Which of 10 crystals that contain gallium has a Young's modulus of 155.3 GPa, within 5.0 GPa? We calculate the Young's modulus with PET-OMat-S in UPET, one candidate at a time.

Previous calculations provide the formation energy of all candidates, and the following table summarizes them.

| candidate | formation energy (eV/atom) |
|---|---|
| AlGa3SbAs2P (Cm) | -0.2994 |
| AlGa2As2P (P3m1) | -0.4074 |
| Cr2GaCo (Heusler) | 0.1488 |
| Ga3Sn (Cm) | 0.0448 |
| AlGa3In2P6 (Cm) | -0.3767 |
| SrAl3Ga (Cmmm) | -0.2999 |
| Ga2In4As5N (C2) | -0.1476 |
| Al3GaRu2 (C2) | -0.5846 |
| AlGa2In3N6 (P31m) | -0.3125 |
| Ga2Pt9Sn (P-3m1) | -0.4151 |

The choice of the next candidate follows a trend seen in earlier results for crystals that contain gallium: a higher formation energy mostly comes with a lower Young's modulus.

The search starts with Ga3Sn. Its Young's modulus is 48.2 GPa. We are below the target and move to AlGa2As2P, whose formation energy of -0.4074 eV/atom is lower. This gives 102.1 GPa. Too low a value calls for a lower formation energy. With -0.5846 eV/atom, Al3GaRu2 fits, and its calculation yields 220.2 GPa. Drawing a straight line through the two latest results, we expect the target at a formation energy of roughly -0.4872 eV/atom. Ga2Pt9Sn, with -0.4151 eV/atom, lies nearest among the rest. It yields 164.7 GPa. This search does not reach its target of 155.3 GPa. After four runs, the results and the guiding rule confine the formation energy of the wanted crystal to values between -0.4151 eV/atom and -0.4074 eV/atom, a range that no untried candidate occupies. The value nearest to it is 164.7 GPa, obtained for Ga2Pt9Sn.